The task: find the share of In replaced by Al that gives In4Sb3As (P-43m) a volume per atom of 34.601 Å³, within 0.300 Å³. We calculate with PET-OMat-S in UPET 0.3.1. We can run the calculation only at 0, 25, 50, 75 and 100 %.

We begin with 75 %. This gives 29.889 Å³. We fall short of the target. A second run at 100 % shows the direction. It gives 28.467 Å³. The step makes things worse. We reverse and try 50 %. This gives 31.411 Å³. One step more in the same direction: 0 %. The result is 34.754 Å³. This meets the target of 34.601 Å³. The search ends. To hit 34.601 Å³ exactly, the setting would be about 2.3 %, by interpolation between the runs.